## Status of the search among crystals of space group Pa-3 for a wanted maximum zone-centre phonon frequency without LO shift

This search covers 9 crystals of space group Pa-3. The target is a maximum zone-centre phonon frequency without LO shift of 859.97 cm⁻¹, with a tolerance of 30.00 cm⁻¹, and I calculate the candidates singly with r2SCAN in the unnamed plane-wave code. For each candidate, the mean nearest-neighbour distance from earlier calculations is listed below.

| candidate | mean nearest-neighbour distance (Å) |
|---|---|
| GaAs | 2.414 |
| RuSe2 | 2.479 |
| HgO2 | 1.773 |
| AuSb2 | 2.797 |
| InN | 2.130 |
| CdO2 | 1.760 |
| PdSe2 | 2.466 |
| ZnO2 | 1.687 |
| PtSb2 | 2.697 |

To choose the next candidate, I relied on earlier results for crystals of space group Pa-3: in these, a larger mean nearest-neighbour distance mostly comes with a lower maximum zone-centre phonon frequency without LO shift.

First I calculated InN, and the maximum zone-centre phonon frequency without LO shift is 567.04 cm⁻¹.

The value is too low. So the next pick is HgO2, whose mean nearest-neighbour distance is smaller, at 1.773 Å. It gives 808.83 cm⁻¹.

A straight line through the last two results puts the target at a mean nearest-neighbour distance of about 1.697 Å. Of the remaining candidates, ZnO2 comes nearest (1.687 Å), and it gives 882.49 cm⁻¹.

This is the crystal I was looking for, so the search ends after three runs.